## Ni3Pt3Si5Ge (Pm): setting the mean nearest-neighbour distance by varying the shear strain between [010] and [001]

The question is at which shear strain between [010] and [001] the mean nearest-neighbour distance of Ni3Pt3Si5Ge (Pm) reaches 2.395 Å, within 0.001 Å. This is answered by calculations with PBEsol in VASP 6.6.1. Calculations can be carried out at 0, +1.2, +2.4 and +3.6 % only.

At 0 %, a value of 2.401 Å is obtained. A result that is too high at the edge of the range leaves only one direction open. Accordingly, +2.4 % was chosen next, giving 2.388 Å. A linear estimate from the last two runs puts the target at about +1.1 %. The closest setting available, +1.2 %, was used and gives 2.395 Å. This falls within the tolerance, so the search is complete after three runs.